Calculations with PBEsol+DMFT in w2dynamics are made for one candidate at a time to find which of 9 crystals of space group I4/mmm that contain nickel has a maximum lasting d-shell moment of 2.0 μB to within 0.1 μB. Structures used here come from an earlier relaxation with r2SCAN. The DMFT results are for the paramagnetic state at 600 K.

Table of maximum instantaneous d-shell moments for all candidates, taken from earlier calculations:

| candidate | max. instantaneous moment of a d shell (μB) |
|---|---|
| Al2Ni5Cu | 1.00 |
| CoNi3 | 1.78 |
| FeCo4Ni4 | 2.60 |
| La2NiO4 | 1.88 |
| TaNi3 | 1.03 |
| MnCo5Ni2 | 3.44 |
| HfNi2Si2 | 0.96 |
| NbNi3 | 1.74 |
| VNi3 | 1.91 |

In earlier results for crystals of space group I4/mmm that contain nickel, maximum instantaneous d-shell moments and maximum lasting d-shell moments mostly moved in the same direction: a larger maximum instantaneous d-shell moment, a larger maximum lasting d-shell moment. This trend guides the selection here. The search begins with VNi3, for which the result is 0.2 μB. Below target. The next candidate, MnCo5Ni2, has a larger maximum instantaneous d-shell moment of 3.44 μB and returns 3.2 μB. By a linear estimate the target corresponds to a maximum instantaneous d-shell moment of about 2.83 μB. The nearest remaining candidate, FeCo4Ni4 (2.60 μB), gives 2.2 μB. Result of three runs: the target of 2.0 μB was not reached. According to the data collected and the rule used to choose candidates, the wanted crystal should have its maximum instantaneous d-shell moment between 1.91 μB and 2.60 μB. No untried candidate lies in that interval. The nearest value was 2.2 μB, for FeCo4Ni4.